## Hf2SiSnO8 (I-4m2): the strain along [110] under uniaxial stress that gives a wanted transverse strain

At which strain along [110] under uniaxial stress does the transverse strain of Hf2SiSnO8 (I-4m2) reach 0.95 %, within 0.09 %? Calculations with PET-OMAD-S in UPET 0.3.1 answer this. We can run at -2.4, -1.2, +1.2 and +2.4 % and at no other setting.

At +2.4 %, the starting value is -0.89 %. With the value too low and given that a crystal that is stretched in one direction usually shrinks across it, the search continues at +1.2 %: -0.45 %. From a straight line through the last two runs, the estimate is -2.6 %. The run at -2.4 %, nearest to it, gives 0.91 %. The target, 0.95 %, is met within tolerance, and the search ends.

In order of execution, the runs were as follows.

```
strain (%)	transverse strain (%)
2.4	-0.89
1.2	-0.45
-2.4	0.91
```